## Selecting from crystals that contain carbon by density

Among 8 crystals that contain carbon, we look for one with a density of 5.1 g/cm³, within 0.4 g/cm³. The density is calculated with PBE using VASP 6.6.1, for one candidate after another. The following table lists the candidates together with their mean atomic mass, which is already known.

```
candidate	structure	mean atomic mass (u)
Mo2C	Pbcn	68.0
TiC	P4/mmm	29.9
Al4C	P1	24.0
Ta2C	P4/nmm	124.6
AlC2	Cmme	17.0
NdCdC	P-6m2	89.6
Ir2C3	R-3c	84.1
MgScC2N2	C2/m	20.2
```

Earlier results for crystals that contain carbon show that those with a higher mean atomic mass mostly have a higher density, and this guides the choice of candidates. For the first candidate, Al4C, the density is 2.8 g/cm³. As the value falls short of the target, a crystal with a higher mean atomic mass is chosen next. This is TiC, at 29.9 u, and the result is 5.0 g/cm³. That is close enough to 5.1 g/cm³, and the search ends with this crystal.